**Finding the biaxial strain in the (001) plane that gives ZrTiO4 (P2/c) the wanted minimum direct gap**

The aim is to locate the biaxial strain in the (001) plane for which ZrTiO4 (P2/c) has a minimum direct gap of 2.98 eV, accurate to 0.03 eV, and Quantum ESPRESSO 7.5 calculations at the PBEsol level serve this purpose. It should be kept in mind that the available settings are limited to -2.4, -1.2, 0, +1.2 and +2.4 %.

Starting at 0 %, one obtains 2.85 eV.

The first value undershoots, and to learn which way to proceed a run at −1.2 % is added, which gives 3.00 eV.

This lies within the tolerance, and the search ended there.

Interpolated between the runs, the setting for a value of precisely 2.98 eV is about −1.04 %.